Calculations with PBE in GPAW determine at which share of Ge replaced by Si the mean nearest-neighbour distance of CaGe2 (CdI2 type) reaches 2.6799 Å, to within 0.0050 Å. No setting other than 0, 16.7, 50, 83.3 and 100 % can be run.

The search starts at 83.3 %, which gives 2.6217 Å. This is too low, and a single run does not show which way to go. A second run at 50 % gives 2.6695 Å. The step helped but did not reach the target. A run further on, at 0 %, yields 2.7335 Å. The target sits between the runs at 0 % and 50 %. The run at 16.7 % in between gives 2.6928 Å. No setting meets the tolerance. The results for 16.7 % and 50 % bracket the target of 2.6799 Å, but neither lies within tolerance. The closest is 50 %, at 2.6695 Å. A straight line between the two results reaches 2.6799 Å at about 35 %.